### Selecting from crystals of three elements on the basis of effective hole mass

Among 13 crystals of three elements, the aim is to find one with an effective hole mass of 0.852 mₑ, within 0.030 mₑ, by calculating the effective hole mass with LDA (VWN) in FLEUR MaX-R8.1 for one candidate after another. Structural relaxation preceded these calculations and was done with PBEsol.

Values of the band gap for all candidates are available from earlier calculations and appear below.

```
candidate,band gap (eV)
Al3SbAs2 (P3m1),0.55
HfSiC2 (P3m1),1.16
YInN2 (R-3m),1.67
CaMg2Bi2 (P-3m1),0.48
CaZn2P2 (P-3m1),0.68
MgCd2S3 (P3m1),1.37
Zr3GeO8 (C2/m),2.17
ZrPtGe (half-Heusler),1.25
PbTiO3 (cubic perovskite),1.55
CdSn2Cl6 (P-31m),1.40
MgZnSe2 (P3m1),1.45
Al2AsP (R3m),1.28
YScN2 (P3m1),1.17
```

Among crystals of three elements, a larger band gap has mostly gone with a larger effective hole mass in earlier results, and this guides the search. Calculated first, Zr3GeO8 gives 2.098 mₑ. Too high a result calls for a smaller band gap, and HfSiC2, with 1.16 eV, gives 0.864 mₑ. The crystal thus meets the target within the tolerance, and the search ended.